We are looking for a change in volume per atom of 0.248 %, within 0.050 %, among 13 indium-doped crystals that contain arsenic. The change in volume per atom is calculated for one crystal at a time, with GFN1-xTB in tblite 0.8.0.

For each candidate, the distance to the site's neighbours is known from earlier calculations and is shown in the table.

```
candidate    crystal structure                      defect  mean distance to neighbours (Å)
Al2AsP                     R3m  In-doped, cell of 28 atoms                            2.644
AlGa3AsP3                 Amm2  In-doped, cell of 32 atoms                            2.628
GaAs                      Pa-3  In-doped, cell of 32 atoms                            2.692
Al5GaAs2P4                P3m1  In-doped, cell of 48 atoms                            2.616
Ga4As3P                   P3m1  In-doped, cell of 32 atoms                            2.624
Al3GaAs3P                  R3m  In-doped, cell of 32 atoms                            2.607
Ga8SbAs7                   R3m  In-doped, cell of 48 atoms                            2.672
AlGa4As5                   R3m  In-doped, cell of 30 atoms                            2.661
Al5B2As5P2                 R3m  In-doped, cell of 42 atoms                            2.599
Al3Ga3As4P2               P3m1  In-doped, cell of 36 atoms                            2.633
Al5As4P                    R3m  In-doped, cell of 30 atoms                            2.660
Al3Ga2As5                  R3m  In-doped, cell of 30 atoms                            2.651
GaAl3As4                 P-43m  In-doped, cell of 32 atoms                            2.664
```

Earlier results for indium-doped crystals that contain arsenic show that those with a larger distance to the site's neighbours mostly have a smaller change in volume per atom. We use this to guide the choice.

First up is In-doped Ga8SbAs7, with a result of −0.029 %.

This is too low, so a crystal with a smaller distance to the site's neighbours is chosen next: In-doped Al5As4P, with a distance to the site's neighbours of 2.660 Å. It gives 1.251 %.

A linear estimate from the last two results suggests a distance to the site's neighbours of roughly 2.669 Å. We take In-doped GaAl3As4, whose distance to the site's neighbours of 2.664 Å is nearest, and get 0.272 %.

So this crystal is the one we were looking for.